# Which of the crystals of space group C2/m has the minimum direct gap I need

This page records a search among 10 crystals of space group C2/m for a minimum direct gap of 1.39 eV (tolerance 0.20 eV). Calculations were done one by one with HSE06 in VASP. I used structures that had already been relaxed with LDA.

Known mean atomic mass of the candidates:

```
candidate  mean atomic mass (u)
Si5Sn                      43.2
HfSi3O8                    32.6
AlInCu2O4                  41.6
Li2HfO3                    40.1
Pb4Te2SeS                 149.4
Ge4Te2SeS                  82.1
Li2TaSbN4                  46.6
ScInCu2O4                  43.9
Si3GeO8                    23.7
Li2MnO3                    19.5
```

Earlier results for crystals of space group C2/m show that those with a higher mean atomic mass mostly have a smaller minimum direct gap. I used this to guide the choice. First candidate: Si5Sn, with 0.70 eV. Since the result is below the target, I picked HfSi3O8, with a lower mean atomic mass of 32.6 u. Its result is 5.36 eV. By a straight line through the two latest results, the target lies near a mean atomic mass of 41.6 u. So next is AlInCu2O4, at 41.6 u: 2.79 eV. After three runs, the search ends without a match. Going by the results so far and the rule I used to pick candidates, the crystal I am after should have a mean atomic mass between 41.6 u and 43.2 u, but none of the untried candidates falls in that range. The closest I got was Si5Sn, at 0.70 eV.